The mean nearest-neighbour distance of Hf4Te5Se3 (single layer) is to be brought to 2.746 Å, within 0.001 Å. The required biaxial strain in its plane is found by runs with PBEsol, done in GPAW. Calculations can be carried out at -0.75, 0, +0.75 and +1.5 %, and at no other settings.

The starting point is 0 %. There, 2.736 Å is found. The present value is too low. The side to search is set by a known relation: stretching a crystal usually moves its atoms apart. Accordingly +1.5 % is used. It yields 2.746 Å. The result is close enough to 2.746 Å, and the search is complete.